We calculate the density of CdSnP2 (I-42d) with LDA in SIESTA at several values of the share of P replaced by As, and stop when it reaches 5.342 g/cm³ within 0.040 g/cm³. We restrict the search to 0, 25, 50, 75 and 100 %, since the setup allows runs at these settings only.

The first run, at 100 %, gives 5.741 g/cm³. At the outermost setting the first run gives a value that is too high. The remaining candidates all lie on one side, and the next run, with 50 %, gives 5.369 g/cm³. The result matches 5.342 g/cm³ within the tolerance, and the search stops after two runs.